We sought, among 11 crystals of four elements, one with a Young's modulus of 38.0 GPa, within 8.0 GPa. The Young's modulus was calculated for one candidate at a time, using PET-OMat-S in UPET.

Earlier calculations provide the mean nearest-neighbour distance for every candidate, as given below.

```
candidate	structure	mean nearest-neighbour distance (Å)
Mn3Pd3AsP2	P-6	2.443
CaMgGeSe3	P-6	2.717
ZnCdHg2S4	P3m1	2.498
Mg6SbAsP2	C2/m	2.623
TiPtRuSi2	I-4m2	2.464
Cd2WGeO6	R3	2.013
Sr2ZnAsP	Cmc2_1	2.745
MgCdHg3Te5	Imm2	2.861
ZrTaAlC	P6_3mc	2.387
Mn4Fe7RhSi4	P-43m	2.411
CoPtRuSi6	I4mm	2.378
```

The choice of the next candidate was based on earlier results for crystals of four elements, in which a larger mean nearest-neighbour distance mostly accompanies a lower Young's modulus. The first candidate, ZnCdHg2S4, gives a Young's modulus of 51.2 GPa. With the value above the target, we turned to Mg6SbAsP2, whose mean nearest-neighbour distance is larger at 2.623 Å, giving 75.6 GPa. This step, to Mg6SbAsP2, went against the rule of thumb, indicating that the mean nearest-neighbour distance alone does not decide. The search was continued. Next, CaMgGeSe3 was chosen for its larger mean nearest-neighbour distance of 2.717 Å, since the previous value was too high. It yields 40.7 GPa. This crystal is therefore the one sought, and the search ended after three runs.